### The strain along a shortest lattice vector under uniaxial stress at which CdF2 (single layer) attains a prescribed ionisation energy

This section seeks the strain along a shortest lattice vector under uniaxial stress for which CdF2 (single layer) attains an ionisation energy of 8.826 eV, allowing a deviation of 0.004 eV. The ionisation energy is calculated with PBE using VASP. Runs were possible at 0, +0.8, +1.6 and +3.2 % only, and the discussion below is confined to these settings.

Beginning at +3.2 %, the first run returns 8.739 eV.

With the initial run placed at the end of the range and its result lying below the target, every remaining candidate setting lies on a single side. Of these, +0.8 % is taken next, and it gives 8.808 eV.

From the last two runs, a linear estimate gives about +0.17 %. Of the available settings, 0 % lies closest, and it yields 8.829 eV.

This lies within the tolerance, and the search therefore ends after three runs.